Choosing among crystals of space group C2/c to match a set band gap

The question here is which of 15 crystals of space group C2/c has a band gap of 2.4 eV, to within 0.1 eV. We calculate the band gap for one candidate at a time with r2SCAN in VASP.

Earlier calculations give the following formation energies for the candidates.

```
candidate  formation energy (eV/atom)
Pd3Ir                          0.0839
Na2PbO2                       -1.3470
AgSbS2                        -0.2709
Ag2Au                         -0.0667
Sn3TeSe2                      -0.3457
PtP2                          -0.6835
SiGe2                          0.0089
Li7VAs4                       -0.8010
GaCuW2O8                      -2.0380
TaW2Mo                        -0.0771
SiGe2SnO8                     -2.0705
Na3BS3                        -1.1459
MgTi2ZnO6                     -2.8807
SrCa2Te3                      -1.9521
NiP2                          -0.4186
```

For crystals of space group C2/c, previous results suggest that the band gap is usually smaller when the formation energy is higher. This steers the search.

For MgTi2ZnO6, the first candidate, the calculated band gap is 4.0 eV. Since the value is too high, a crystal with a higher formation energy comes next. That is GaCuW2O8, at -2.0380 eV/atom, and it yields 0.9 eV. The value falls short of the target, which points to a lower formation energy. The next candidate is SiGe2SnO8, with -2.0705 eV/atom, giving 2.6 eV. The search has ended without a match. Going by the results so far and the rule that guided the search, the crystal we are after should have a formation energy between -2.0705 eV/atom and -2.0380 eV/atom, but none of the untried candidates falls in that range. The nearest result was for SiGe2SnO8, at 2.6 eV.